# Which biaxial strain in the plane normal to [001] gives KMgF3 (cubic perovskite) the band gap we want

Here's the question. At what biaxial strain in the plane normal to [001] does the band gap of KMgF3 (cubic perovskite) reach 6.93 eV, within 0.02 eV? We answer it with PBEsol calculations in the unnamed plane-wave code. The choices are 0, +1.2, +1.8, +2.4 and +3 %. Those are the only settings we can run.

Start with +3 %. It comes out at 6.80 eV. Too low at the extreme setting. So we can drop that end and look only the other way. +1.8 % is next. The result is 6.92 eV. This one is within the tolerance. So we are finished. It took two runs.